We searched for the pressure that brings the mean nearest-neighbour distance of Hf3BC2 (I4/mmm) to 2.296 Å within 0.002 Å, using PBE in Quantum ESPRESSO. The possible settings are 0, 4, 8, 12 and 16 GPa, and no others.

At 0 GPa, the starting value is 2.306 Å. The value so far is too high. Since pressure usually brings the atoms closer together, the next setting is 8 GPa, which gives 2.284 Å.

From a straight line through the last two runs, the estimate is 3.6 GPa. The run at 4 GPa, nearest to it, gives 2.295 Å. This lies close enough to the target of 2.296 Å, and the search is complete after three runs.